The question was at which strain along [001] under uniaxial stress the band gap of Si3SnO8 (P2/m) reaches 3.10 eV, within 0.01 eV. It was answered by calculations with vdW-DF in SIESTA. The calculations were done on structures that had previously been relaxed with PBEsol. Runs can only be carried out at the following settings: -1.5, -0.75, 0, +0.75 and +1.5 %.

The first run, at +1.5 %, gave 2.94 eV. Since the first run already used an extreme setting and its value came out too low, the search could only continue in one direction. The next run was made at +0.75 %, which gave 2.98 eV. A straight line through the last two results gives about −1.50 % for the target. The nearest available setting is −1.5 %, which gave 3.10 eV. This agrees with the target of 3.10 eV within the tolerance. In total, three runs were made.